### Searching crystals of three elements for a chosen effective hole mass

The task is to find a crystal with an effective hole mass of 0.98 mₑ, within 0.08 mₑ. There are 13 crystals of three elements to choose from. We calculate them one by one with PBE+D3 in GPAW 26.7.0. The atomic positions and cells had been relaxed with PBEsol before these runs. The band gap of every candidate is known from earlier calculations. Here they are.

```
candidate,band gap (eV)
Si3GeO8 (C2/m),3.9
CaMg2Bi2 (P-3m1),0.5
Zn4SeS3 (Pm),1.9
TlAsO4 (I-4),1.7
GeSn3O8 (C2/m),1.0
Cd4SeS3 (Pm),1.0
SiSnSe4 (C2),1.0
Al3AsP2 (P3m1),1.3
Cd4TeS3 (Cm),0.5
Ga5AsP4 (Cm),1.5
Si3CO8 (C2),6.0
Mg3H2Cl4 (I4/mmm),3.8
In3AsP2 (Cmc2_1),0.4
```

Among crystals of three elements, a larger band gap mostly goes with a larger effective hole mass. Earlier results show this. It guides our choice. The search begins with In3AsP2, which gives 0.10 mₑ. This is too low. So we pick a crystal with a larger band gap: Ga5AsP4, with 1.5 eV. It gives 0.20 mₑ. The value is below the target. Next comes Zn4SeS3, whose band gap is larger at 1.9 eV. The result is 0.39 mₑ. This lies below the target. So we move to a larger band gap. Mg3H2Cl4 has 3.8 eV and gives 1.05 mₑ. This is the crystal we want. It took four runs to find it.